At what strain along a shortest lattice vector under uniaxial stress does the minimum direct gap of GeSb2Te2Se2 (single layer) come to 0.463 eV? A result within 0.005 eV is accepted, and each run is made with rVV10 in VASP. It is assumed that runs are possible at -1.5, -0.75, 0, +0.75 and +1.5 % and at no other settings.

First, the calculation is carried out at -1.5 %. The result is 0.508 eV.

The first run was made at the extreme setting, and the value obtained is too high. Only settings on one side remain, so 0 % is taken next. It gives 0.481 eV.

Drawing a straight line through the two most recent results places the target at about +1.00 %. The calculation is carried out at +0.75 %, the setting closest to this, giving 0.454 eV.

Between 0 % and +0.75 %, which are neighbours among the available settings, the result passes through 0.463 eV. Neither value is within the tolerance, however. The setting +0.75 % comes closest, giving 0.454 eV. If a straight line is drawn between the two results, the target is met at about +0.50 %.